# Isotropic strain and the energy above the undeformed crystal of BaTiO3 (cubic perovskite)

Calculations with PBE in the unnamed code were run to find the isotropic strain that brings the energy above the undeformed crystal of BaTiO3 (cubic perovskite) to 19 meV/atom, within 2 meV/atom. Only the following settings are available for the runs: +0.6, +1.2, +1.8, +2.4 and +3 %.

A first run at +2.4 % results in 31 meV/atom. So far the value is too high. Since the energy rises as the crystal is deformed further, the next setting lies on the side that corrects this, and +1.8 % gives 18 meV/atom. The target of 19 meV/atom is met within the tolerance, and no further runs are needed.